The question is which of 11 crystals of four elements has a volume per atom of 23.1 Å³, within 0.7 Å³. I calculated the volume per atom one candidate at a time with MACE-MPA-0 in MACE.

The table below gives the known mean atomic mass of each candidate.

```
candidate          mean atomic mass (u)
LiPb2IO6 (Fm-3m)                     64
YAlInN3 (P3m1)                       45
Hf3Sn3P5N3 (P-6)                     78
Zr2HfTiO8 (P-42m)                    45
Sr2SnBiP2 (P4mm)                     94
In4BiSbP2 (R3m)                     106
K3LiCr2O8 (P-3m1)                    25
TaAlPb2O6 (Fm-3m)                    72
HfTiMo2O8 (P2/m)                     46
MnAgPtGe (F-43m)                    108
Zn3HgSe2S2 (Amm2)                    77
```

Among crystals of four elements, a higher mean atomic mass has mostly gone with a larger volume per atom in earlier results. I relied on that when picking candidates.

The first run, on K3LiCr2O8, gives 15.8 Å³.

To bring the value up, HfTiMo2O8 is chosen for its higher mean atomic mass (46 u). Result: 12.1 Å³.

That result for HfTiMo2O8 goes against the trend, so the mean atomic mass alone doesn't decide it. I continued from this point. To bring the value up, Hf3Sn3P5N3 is chosen for its higher mean atomic mass (78 u). Result: 24.2 Å³.

Linearly, the last two results point to a mean atomic mass of about 75 u. The nearest remaining crystal is Zn3HgSe2S2 with 77 u. It comes out at 23.6 Å³.

This crystal is the one I was searching for.